## A crystal with a set ionisation energy among films with (11-20) faces

Candidates: 14 films with (11-20) faces. Wanted: an ionisation energy of 4.59 eV, tolerance 0.10 eV. The ionisation energy is computed candidate by candidate with r2SCAN in the unnamed plane-wave code. The following table gives the band gap of each candidate. All values come from earlier calculations.

\begin{tabular}{lrrr}
\hline
candidate & crystal structure & film & band gap (eV) \\
\hline
ZnBe3Te2S2(11-20) & R3m & 7.7 Å & 2.58 \\
CuScO2(11-20) & R-3m & 4.8 Å & 2.32 \\
Al2O3(11-20) & R-3 & 9.6 Å & 4.48 \\
MgSe(11-20) & wurtzite & 4.2 Å & 3.73 \\
LiCuBrCl(11-20) & P3m1 & 9.7 Å & 2.50 \\
AlIn4Sb3As2(11-20) & R3m & 9.0 Å & 1.14 \\
CdHClO(11-20) & P6\_3mc & 7.3 Å & 3.60 \\
YAlO3(11-20) & R-3c & 8.0 Å & 4.64 \\
BP(11-20) & wurtzite & 4.7 Å & 0.38 \\
SrMg2As2(11-20) & P-3m1 & 8.8 Å & 1.70 \\
La2MgMnO6(11-20) & R-3 & 5.5 Å & 1.58 \\
CdHgTeSe(11-20) & P3m1 & 6.8 Å & 1.57 \\
CaRu2O6(11-20) & P-31m & 5.2 Å & 0.29 \\
ScAlGaN3(11-20) & P3m1 & 4.8 Å & 1.73 \\
\hline
\end{tabular}

Among films with (11-20) faces, a larger band gap mostly goes with a higher ionisation energy. This is known from earlier results. The search uses it to pick candidates.

The first candidate is SrMg2As2(11-20). Its ionisation energy comes out as 4.42 eV.

Too low. So the next pick has a larger band gap. ScAlGaN3(11-20), with 1.73 eV, gives 4.59 eV.

This crystal fits. The search is complete after two runs.